We look for the biaxial strain in the (001) plane at which Pt2Si (I4/mmm) has a c-axis Drude plasma energy of 9.36 eV, within 0.10 eV, using r2SCAN in the unnamed plane-wave code. Runs are possible only at the following settings: -3, -1.5, 0, +1.5 and +3 %.

The first run, at -1.5 %, gives 9.55 eV. The result lies too high. A single run shows no direction, so we add one at +1.5 %, giving 8.62 eV. Since the target falls between the runs at -1.5 % and +1.5 %, the next run is at 0 %, in between. The result is 9.29 eV. This meets the target of 9.36 eV within the tolerance, so no further runs are needed. In total the search took three runs. By interpolation, the setting for exactly 9.36 eV is about -0.40 %.